# Determination of the biaxial strain in the (0001) plane that sets the in-plane stress of MgCO3 (R-3c)

The task is to find the biaxial strain in the (0001) plane at which the in-plane stress of MgCO3 (R-3c) reaches 2.29 GPa, within 0.40 GPa. This is determined by calculations with PBEsol in VASP 6.6.1. Permitted settings for the runs: -1.5, -0.75, +0.75 and +1.5 %.

Run 1 at −1.5 % gives −4.49 GPa.

More stretching needs more tensile stress, and the value so far is too low. The next run accordingly uses −0.75 % and yields −2.19 GPa.

A straight line through the last two points meets the target at about +0.71 %, so the next run is at +0.75 %, the nearest available setting. It gives 2.08 GPa.

This is within the tolerance, and the search ends.